The question here is which of 15 single layers has an effective electron mass of 0.88 mₑ, within 0.04 mₑ. The effective electron mass is calculated one candidate at a time with PBE in the unnamed plane-wave code.

The table below gives the band gap of the candidates, as obtained in earlier calculations.

| candidate | band gap (eV) |
|---|---|
| GaInS2 | 1.747 |
| ZnPb2O3 | 1.931 |
| BiSbSe3 | 0.585 |
| Zr3HfS8 | 1.179 |
| Ba5SnO6 | 0.625 |
| GaInTe2 | 1.208 |
| Sc2Sb2Te3SeS2 | 0.734 |
| PbSO3 | 3.547 |
| Bi2Sb2Te3SeS2 | 0.636 |
| Ge5SnO6 | 2.742 |
| HfS2 | 1.309 |
| SiSn3Se4S4 | 0.638 |
| PbSeO3 | 3.565 |
| Cd5SnO6 | 0.768 |
| Ta2MoO8 | 1.895 |

For single layers, previous results indicate that the effective electron mass is mostly larger where the band gap is larger. This trend is used to choose candidates. For GaInTe2, the first crystal calculated, the result is 0.13 mₑ. Since the value is too low, the next candidate is PbSeO3, with a larger band gap of 3.565 eV. Its result is 0.94 mₑ. A straight line through the last two results places the target at a band gap of about 3.390 eV. The closest remaining candidate is PbSO3 (3.547 eV), which gives 0.90 mₑ. This is the crystal that was looked for, so the search ends here.